Objective: find the biaxial strain in the (0001) plane at which the mean nearest-neighbour distance of Ba3Al3SiGe2 (R32) reaches 2.9293 Å within 0.0040 Å. Each run is a PBE calculation in GPAW. Runs are available only at the following settings: 0, +1.5, +3 and +4.5 %.

The initial calculation at 0 % yields 2.8727 Å.

As stretching a crystal usually moves its atoms apart, a value that is too low indicates on which side to continue. The next run uses +1.5 % and yields 2.8997 Å.

The last two results, joined by a straight line, put the target near +3.1 %. The run is made at +3 %, the closest available setting, and gives 2.9267 Å.

This is within the tolerance, and the search ends.